The aim was to find which of 11 crystals that contain aluminium had a band gap of 2.904 eV, within 0.200 eV. The band gap was calculated for one candidate at a time with PBEsol in VASP.

The mean nearest-neighbour distance of each candidate was known from earlier calculations and is listed below.

```
candidate	mean nearest-neighbour distance (Å)
AlRh (CsCl type)	2.57
Mg3ScAlO6 (R3m)	1.97
AlGa4As4N (I-4m2)	2.33
Al2Ga2SbAs3 (P-4m2)	2.49
TaAlN2 (P-6)	2.05
Y2AlGaO6 (R-3)	1.96
Al2SiO5 (Pnma)	1.68
Al2CuAg (P-3m1)	2.51
AlGa2InSb2AsP (Cm)	2.49
Al5BN6 (P31m)	1.76
AlGaAg2Se2S2 (C2)	2.36
```

The search drew on earlier results for crystals that contain aluminium, in which a larger mean nearest-neighbour distance mostly coincided with a smaller band gap. The search began with Al5BN6, which gave 4.444 eV. Above target, so the search moved to a larger mean nearest-neighbour distance: Mg3ScAlO6 (1.97 Å) gave 2.774 eV. With this result inside the tolerance, the crystal was identified and no further candidates were examined. The search used two runs.